**Adjusting strain along [111] under uniaxial stress to reach a given volume per atom in CdS (zinc blende)**

Goal: a volume per atom of 25.190 Å³ for CdS (zinc blende), within 0.020 Å³, set by strain along [111] under uniaxial stress. All runs are Stillinger-Weber calculations in LAMMPS 22 Jul 2025. The available settings are limited to 0, +0.8, +1.6 and +2.4 %. No other values can be run.

The first run, at 0 %, gives 24.833 Å³. Stretching a crystal usually gives it more volume. As the value is too low, +1.6 % is the next setting to try. It gives 25.078 Å³.

The last two runs, joined by a straight line, meet the target at roughly +2.33 %. The next run is at +2.4 %: 25.201 Å³. The result lies within the tolerance, and no further runs are needed.